10 crystals of two elements are candidates. Target elastic constant C11: 213.82 GPa, within 9.00 GPa. Each is calculated in turn with PBEsol in Quantum ESPRESSO 7.5. From earlier calculations, the candidates have the following volumes per atom.

\begin{tabular}{lrr}
\hline
candidate & structure & volume per atom (Å³) \\
\hline
AlAg & NiAs type & 16.23 \\
CsF & CsCl type & 22.96 \\
AlP & rock salt & 15.96 \\
Al2Os & I4/mmm & 13.76 \\
ScB2 & P6/mmm & 9.83 \\
Ag2O & antifluorite & 15.03 \\
AlPd & CsCl type & 14.10 \\
NbP & WC type & 15.57 \\
NiCu & R-3m & 10.74 \\
PdSi2 & I4/mcm & 14.68 \\
\hline
\end{tabular}

For crystals of two elements, earlier results link a larger volume per atom mostly to a lower elastic constant C11, which guides the next choice.

The first candidate, Al2Os, gives 345.34 GPa. The result is too high, so AlAg follows, its volume per atom larger at 16.23 Å³. Result 137.47 GPa. Linear estimate from the last two results: volume per atom about 15.32 Å³. Closest remaining is NbP, at 15.57 Å³, giving 280.06 GPa. To bring the result down, AlP was tried, having a larger volume per atom of 15.96 Å³. It gives 206.29 GPa. This is the crystal sought, found after four runs.